The aim is to identify one of 10 crystals of space group P6_3/mmc with a c-axis product of resistivity and mean free path of 7.223 ×10⁻¹⁶ Ω m², accurate to 1.000 ×10⁻¹⁶ Ω m², and r2SCAN calculations in the unnamed code are carried out candidate by candidate. Earlier calculations provide the volume per atom for every candidate, as summarised below.

| candidate | volume per atom (Å³) |
|---|---|
| SrZnSi | 23.8 |
| Al2Re | 16.3 |
| Pd | 14.9 |
| Ti2In | 18.4 |
| IrB2 | 9.5 |
| Rh | 13.7 |
| Zr2S | 20.4 |
| LiAgGe | 16.8 |
| Ti2S | 16.1 |
| Ga2Re | 16.0 |

The choice of candidates was guided by earlier results for crystals of space group P6_3/mmc, in which a larger volume per atom is mostly accompanied by a larger c-axis product of resistivity and mean free path.

Calculated first, Zr2S has a c-axis product of resistivity and mean free path of 22.901 ×10⁻¹⁶ Ω m². As the result exceeds the target, the search turns to a crystal with a smaller volume per atom, namely Ti2In (18.4 Å³), and obtains 6.894 ×10⁻¹⁶ Ω m². The crystal thus satisfies the requirement, and the search concluded after two runs.